Al2GaInN4 (P3m1): setting the band gap by changing the strain along [0001] under uniaxial stress

The target is a band gap of 2.16 eV for Al2GaInN4 (P3m1), with a tolerance of 0.02 eV. The strain along [0001] under uniaxial stress is varied, and each setting is calculated with GLLB-SC in GPAW. These calculations start from structures relaxed with a different method, PBE. Only the values 0, +1, +2 and +3 % can be sampled in the calculations.

The first run, at 0 %, gives 2.27 eV. Run one used the outermost setting, and the value came out too high. The remaining settings are all on one side. The search moved to +2 %. This run gave 2.03 eV.

From a straight line through the last two points, the target lies at about +0.9 %. The run at +1 % gives 2.16 eV. The result is within the tolerance, so the search stops. In total we made three runs.